Among 8 crystals that contain tungsten, one with a formation energy of -2.23 eV/atom, to within 0.08 eV/atom, is sought. Each candidate is calculated in turn with PW91 in SIESTA 5.4.2.

The table lists the known mean atomic mass of every candidate.

```json
[
  {"candidate": "HfWN", "structure": "P3m1", "mean atomic mass (u)": 125.4},
  {"candidate": "VWO5", "structure": "I4mm", "mean atomic mass (u)": 45.0},
  {"candidate": "V3W", "structure": "Fm-3m", "mean atomic mass (u)": 84.2},
  {"candidate": "W2SnO8", "structure": "Cmmm", "mean atomic mass (u)": 55.9},
  {"candidate": "RbW3", "structure": "Fm-3m", "mean atomic mass (u)": 159.2},
  {"candidate": "WSiC2", "structure": "P3m1", "mean atomic mass (u)": 59.0},
  {"candidate": "IrWO4", "structure": "Cmmm", "mean atomic mass (u)": 73.3},
  {"candidate": "VW3", "structure": "Fm-3m", "mean atomic mass (u)": 150.6}
]
```

Earlier results for crystals that contain tungsten show that those with a higher mean atomic mass mostly have a higher formation energy. This trend guided the choice of candidates.

1. First, W2SnO8 is calculated: -1.82 eV/atom.
2. The result exceeds the target. VWO5, whose mean atomic mass is lower at 45.0 u, follows and gives -2.23 eV/atom.

This crystal satisfies the target, and no further candidates are needed.